Finding the pressure that gives YAl7N8 (P4/mmm) a target band gap

This page tracks a search for the pressure that brings the band gap of YAl7N8 (P4/mmm) to 0.78 eV within 0.01 eV, with each run done in VASP 6.6.1 at the r2SCAN level. The crystal structures used here had been relaxed beforehand with PBEsol. The settings open to us are 0, 1.5, 3 and 4.5 GPa, and no runs are possible in between.

The first run, at 0 GPa, gives 0.84 eV. Since the extreme setting we began with gave a value that was too high, the search could only proceed in one direction. Running 3 GPa next gave 0.73 eV. A linear estimate based on the last two runs suggests about 1.6 GPa, so the next run is at 1.5 GPa, which comes out at 0.78 eV. That is close enough to the target of 0.78 eV, and no further runs are needed.

For reference, all of these runs are collected here in the order in which they were made.

| pressure (GPa) | band gap (eV) |
|---|---|
| 0 | 0.84 |
| 3 | 0.73 |
| 1.5 | 0.78 |